Which of the 11 crystals that contain selenium has a formation energy of -0.2989 eV/atom, within 0.0300 eV/atom, is found by calculating candidates in turn with PBEsol in VASP. The following table lists the mean atomic mass of the candidates, which is known beforehand.

| candidate | structure | mean atomic mass (u) |
|---|---|---|
| Sr2FeWSe6 | Fm-3m | 88.88 |
| CaCoSeO | Cmcm | 48.50 |
| ZnPbSeS | Pmm2 | 95.90 |
| CdSn2Pb3Te4Se2 | Cmmm | 136.65 |
| Mg3CdHgSe4S | Pm | 73.39 |
| Bi2TeSe | R-3m | 156.13 |
| AlInSe3 | R32 | 75.74 |
| ZnCd3SeS3 | R3m | 72.22 |
| Zr2AuSe4 | spinel | 99.33 |
| Zn2Cd4Te3Se3 | P3m1 | 100.01 |
| OsSe2 | Pa-3 | 116.06 |

Within crystals that contain selenium, earlier results show that candidates with a higher mean atomic mass mostly have a higher formation energy. The next candidate is chosen accordingly.

1. For ZnCd3SeS3, the first candidate, the calculated formation energy is -0.6332 eV/atom.
2. The last result is too low, so the next candidate has a higher mean atomic mass: Zn2Cd4Te3Se3, with 100.01 u. It gives -0.4479 eV/atom.
3. Linear estimate: mean atomic mass about 122.36 u. Nearest remaining candidate: OsSe2, 116.06 u. Result: -0.2481 eV/atom.

After three runs, the search stops here. The rule and the results so far place the mean atomic mass of the wanted crystal between 100.01 u and 116.06 u. No untried candidate has a mean atomic mass in that range. The closest value came from OsSe2, with -0.2481 eV/atom.